### Finding the thickness of a hydrogen-capped film with (110) faces that gives GeSn (zinc blende) a chosen ionisation energy

We want the ionisation energy of GeSn (zinc blende) to come to 4.62 eV, give or take 0.02 eV, by changing the thickness of a hydrogen-capped film with (110) faces. Each run is a calculation with r2SCAN in the unnamed plane-wave code. A relaxation with PBE preceded these calculations and provided the crystal structures. Only the following settings are available for runs: 4.4, 6.6, 8.8 and 11 Å.

The run at 6.6 Å comes first and gives 4.82 eV. This is too high, and one run cannot tell us which way to go. A second run at 8.8 Å gives 4.69 eV. We moved in the right direction, but not far enough. The next run, at 11 Å, gives 4.62 eV. With 4.62 eV at 11 Å, the target is met. In total we needed three runs.

For reference, all runs are collected in the following table in the order they were made.

| thickness (Å) | ionisation energy (eV) |
|---|---|
| 6.6 | 4.82 |
| 8.8 | 4.69 |
| 11 | 4.62 |